To find which of 11 films that contain germanium reaches an ionisation energy of 4.70 eV, to within 0.10 eV, the candidates go through PBE calculations in GPAW 26.7.0 one at a time.

The table shows the mean nearest-neighbour distance for every candidate, taken from earlier calculations.

| candidate | crystal structure | film | mean nearest-neighbour distance (Å) |
|---|---|---|---|
| ZrGeO4(010) | P2_1/m | 3.7 Å | 1.830 |
| KNaGeF6(110) | F-43m | 8.8 Å | 1.976 |
| ZnGeP2(110) | I-42d | 9.7 Å | 2.335 |
| Ge5Se4O6(0001) | – | 10 Å, Se at the surface | 1.943 |
| Mg2Ge(111) | antifluorite | 3.7 Å | 2.737 |
| Ge5Se2O8(001) | – | 9 Å, Se at the surface | 1.835 |
| Si2GeSnC2(11-20) | P3m1 | 7.1 Å | 1.986 |
| CsGeBr3(11-20) | R3m | 8.0 Å | 2.773 |
| SnGeSiC(11-20) | R3m | 7.5 Å | 2.065 |
| SiGeO4(100) | P2_1 | 13.2 Å | 1.643 |
| GeO2(001) | P4_32_12 | 9.1 Å | 1.751 |

Earlier results for films that contain germanium show that those with a larger mean nearest-neighbour distance mostly have a lower ionisation energy. This guides the choice of the next candidate.

We begin with ZrGeO4(010). Its ionisation energy comes out as 7.64 eV. The value is above the target, so the next choice is Mg2Ge(111), with a larger mean nearest-neighbour distance of 2.737 Å, and it gives 3.53 eV. The result lies below the target. We move to a crystal with a smaller mean nearest-neighbour distance, ZnGeP2(110) (2.335 Å), and get 5.35 eV. With a target of 4.70 eV, the search comes up empty. Judging by the results and the rule that shaped the search, a suitable crystal would need a mean nearest-neighbour distance between 2.335 Å and 2.737 Å. Among the candidates not yet tried, none lies in that band. The nearest result remains that of ZnGeP2(110), at 5.35 eV.